Finding the biaxial strain in its plane that gives InSe (single layer) a chosen mean nearest-neighbour distance

At which biaxial strain in its plane does the mean nearest-neighbour distance of InSe (single layer) come to 2.696 Å, within 0.001 Å? Calculations with PET-OMat-S in UPET answer this. Runs are available only at the following settings: 0, +1, +2 and +3 %.

The first calculation is done at 0 % and comes out at 2.688 Å. The value so far is too low. Since stretching a crystal usually moves its atoms apart, the next setting to try is +2 %, and it gives 2.705 Å. A linear estimate based on the last two runs suggests +0.9 %. Since +1 % is the nearest setting available, that is where the next run goes. It gives 2.697 Å. That falls within the tolerance, which completes the search in three runs.